Among 11 films that contain aluminium, we look for an electron affinity of 4.19 eV within 0.07 eV, computing each candidate with PBEsol+D3(BJ) in GPAW 26.7.0. We first relax all structures with r2SCAN and then run the calculations on them.

The following table gives the band gap of the candidates, as obtained in earlier calculations.

```
candidate	crystal structure	film	band gap (eV)
AlGaInN3(100)	P2_1	9.8 Å	1.3
Al2GaAs2P(11-20)	P3m1	5.9 Å	0.4
Al4GaP5(100)	Imm2	7.8 Å	1.4
AlInSbP(11-20)	R3m	4.3 Å	1.7
Al3GaIn2As3P3(010)	Cm	18.2 Å	1.1
Al2SbAs(11-20)	R3m	10.5 Å	0.5
Al2O3(001)	C2/m	10.9 Å	2.9
AlBN2(11-20)	P3m1	8.6 Å	2.8
Al2InP3(11-20)	P3m1	4.0 Å	2.2
AlGaInAs3(10-10)	P6_3mc	10.6 Å	0.8
AlN(10-10)	P6_3/mmc	14.3 Å	1.9
```

Among films that contain aluminium, a larger band gap has mostly gone together with a smaller electron affinity in earlier results, and the search makes use of this.

We begin with AlGaInN3(100) and find 4.10 eV.

Since the result is too low, we go to a smaller band gap: Al3GaIn2As3P3(010), at 1.1 eV, gives 4.18 eV.

The value meets the target of 4.19 eV within the tolerance, so this crystal is the one we want.